## Finding a suitable ionisation energy among films that contain aluminium

The question was which of 11 films that contain aluminium would reach an ionisation energy of 5.785 eV, to within 0.040 eV. To answer it, the ionisation energy was calculated for one candidate after another with LDA, using the unnamed code.

Earlier calculations had given the band gap for each candidate, as shown in the following table.

```
candidate          crystal structure    film  band gap (eV)
Al4C3(11-20)                    R-3m   6.6 Å           1.39
AlAgTe2(110)                   I-42d   6.6 Å           0.60
Al2GaP3(11-20)                  P3m1   3.8 Å           2.01
AlAs(10-10)                 wurtzite   3.5 Å           2.42
Al2Ga2As3P(11-20)                R3m   3.9 Å           1.72
GaAlP2(11-20)                   P3m1   9.6 Å           1.59
Al2GaInN4(100)                   I-4  11.3 Å           0.29
AlN(110)                 zinc blende  13.8 Å           2.71
AlGaBiAs(11-20)                  R3m   8.4 Å           0.64
AlInP2(11-20)                    R3m   6.0 Å           0.53
Al2InBSb4(11-20)                 R3m   8.4 Å           0.56
```

The choice was guided by earlier results for films that contain aluminium, in which a larger band gap was mostly found together with a higher ionisation energy.

1. The first calculation was for AlGaBiAs(11-20), and the result was 4.758 eV.
2. This was too low, so a crystal with a larger band gap was chosen next: AlAs(10-10), whose band gap was 2.42 eV. It gave 5.811 eV.

This identified the crystal that had been sought, so no more candidates were checked.